### Finding the share of S replaced by Se that gives ZnS (rock salt) a chosen lattice parameter a

r2SCAN calculations in the unnamed plane-wave code are used to find the share of S replaced by Se at which the lattice parameter a of ZnS (rock salt) equals 5.091 Å to within 0.009 Å. Runs are available at 0, 16.7, 50, 83.3 and 100 % and at no other settings.

At 83.3 %, the starting point, the calculation yields 5.277 Å. Since the result is above the target and one run gives no direction, we add a run at 100 %, which yields 5.316 Å. Fitting a straight line through the last two runs, we expect the target near 4 %. The closest setting available is 0 %, and there the result is 5.062 Å. From the last two results, a linear estimate places the target at roughly 11 %. The run at 16.7 %, the nearest available setting, yields 5.107 Å. Since 0 % and 16.7 % are neighbours among the available settings and the target of 5.091 Å lies between their results, there is nothing further to try. Neither result is within the tolerance. The nearer one belongs to 16.7 %, at 5.107 Å. Interpolating linearly between them, the target would be met at roughly 11 %.

All runs discussed so far are collected in the following table, in the order they were carried out.

```json
[
  {"share replaced (%)": 83.3, "a (Å)": 5.277},
  {"share replaced (%)": 100, "a (Å)": 5.316},
  {"share replaced (%)": 0, "a (Å)": 5.062},
  {"share replaced (%)": 16.7, "a (Å)": 5.107}
]
```